# Finding a crystal with a given effective electron mass among crystals of three elements

Which of 10 crystals of three elements has an effective electron mass of 0.364 mₑ, to within 0.020 mₑ? Calculations with LDA in CP2K, one candidate at a time, answer this. For the structures, we used geometries relaxed with HSE06. The minimum direct gap of each candidate is already known from earlier calculations and is listed below.

| candidate | structure | minimum direct gap (eV) |
|---|---|---|
| LaBiO4 | C2/c | 1.13 |
| CdSiP2 | I-42d | 1.28 |
| Bi2SeO6 | Ccce | 2.06 |
| SnPb3O6 | R-3 | 1.31 |
| Zn2HgS3 | P1 | 0.85 |
| GaAlSb2 | I-42d | 0.63 |
| MgHgTe2 | I-42d | 0.65 |
| Ga2In3P5 | I-4m2 | 0.61 |
| Cd5S4O | I-4m2 | 0.43 |
| Ga4InP5 | R3m | 0.85 |

Previous results for crystals of three elements point to a trend: a larger minimum direct gap mostly comes with a larger effective electron mass. The search follows this trend.

The search begins with SnPb3O6, giving 1.703 mₑ. This is above the target, so we move to a crystal with a smaller minimum direct gap, namely Cd5S4O (0.43 eV), which gives 0.062 mₑ. The last two results, taken on a straight line, reach the target at a minimum direct gap of approximately 0.59 eV. The candidate closest to this value is Ga2In3P5 (0.61 eV), for which the result is 0.051 mₑ. With Ga2In3P5, the result moves further from the target rather than closer, so the minimum direct gap alone cannot guide the search. We keep going. Since the value is too low, a crystal with a larger minimum direct gap comes next. That is Zn2HgS3, at 0.85 eV, and it yields 0.186 mₑ. The linear estimate from the last two results is a minimum direct gap of about 1.17 eV. The closest remaining candidate is LaBiO4, at 1.13 eV, which gives 0.361 mₑ. That makes this the crystal we were after, and the search is complete.